# Tuning the change in volume per atom of CdSe (zinc blende) by pressure

This workflow looks for the pressure that brings the change in volume per atom of CdSe (zinc blende) to −3.3 %, allowing a deviation of 0.2 %, and answers the question with LDA+SOC calculations in VASP. The available settings are 1, 2, 3 and 4 GPa, and runs at any other setting are not possible.

At 4 GPa, the starting point, the result is −5.8 %. With the starting setting at the edge of what is available and its result below the target, the search can only proceed in one direction. It moves to 2 GPa, where the calculation returns −3.2 %. With this, the target of −3.3 % is met within the tolerance, and no further runs are needed. Interpolation between the runs gives about 2.08 GPa as the setting for exactly −3.3 %.